Which biaxial strain in the (0001) plane brings the band gap of SiGe (wurtzite) to 0.838 eV, within 0.006 eV, can be answered with HSE06@PBE calculations in GPAW, and that is what was done here. The geometries used here come from an earlier relaxation with PBEsol. Runs are only possible at -2.4, -1.6, -0.8 and 0 %, so the answer has to come from one of those settings.

The search begins at 0 %, which gives 0.959 eV. The first run used the setting at the very end of the range, and its result was too high, so the search continued with the settings on the only side left, beginning with -1.6 %. It gave 0.908 eV. The last step went the right way but not far enough, so the next run is further on at -2.4 %, giving 0.838 eV. That meets the target within the tolerance, so we can stop here.